Selecting from crystals of space group Cm that contain silicon by maximum zone-centre phonon frequency without LO shift

Among 8 crystals of space group Cm that contain silicon, we seek one whose maximum zone-centre phonon frequency without LO shift is 454.97 cm⁻¹, to within 20.00 cm⁻¹. Runs in UPET with PET-OMat-S give the maximum zone-centre phonon frequency without LO shift candidate by candidate.

Each candidate already has a calculated mean nearest-neighbour distance. The values are these:

| candidate | mean nearest-neighbour distance (Å) |
|---|---|
| Pt3Ir5Si8 | 2.417 |
| Si3Pb5C2 | 2.362 |
| Si2SnC3 | 1.936 |
| W2SiGe3 | 2.456 |
| HfTaSi8C10 | 1.915 |
| Sr2ZnPdSi6 | 2.632 |
| SiSnPbC | 2.300 |
| Si3Ge3Sn2C2 | 2.138 |

The choice follows a trend seen in earlier results for crystals of space group Cm that contain silicon. Those with a larger mean nearest-neighbour distance mostly have a lower maximum zone-centre phonon frequency without LO shift.

The candidate Si2SnC3 goes first and gives 855.50 cm⁻¹. The result exceeds the target. We move to a larger mean nearest-neighbour distance and pick Si3Ge3Sn2C2 (2.138 Å), which gives 704.38 cm⁻¹. The linear estimate from the last two results is a mean nearest-neighbour distance of about 2.471 Å. The nearest remaining candidate is W2SiGe3, at 2.456 Å, which gives 415.72 cm⁻¹. By a straight line through the last two results, the target lies near a mean nearest-neighbour distance of 2.413 Å. Closest among those left is Pt3Ir5Si8 with 2.417 Å, and it gives 443.57 cm⁻¹. This crystal meets the target of 454.97 cm⁻¹. The search ends after four runs.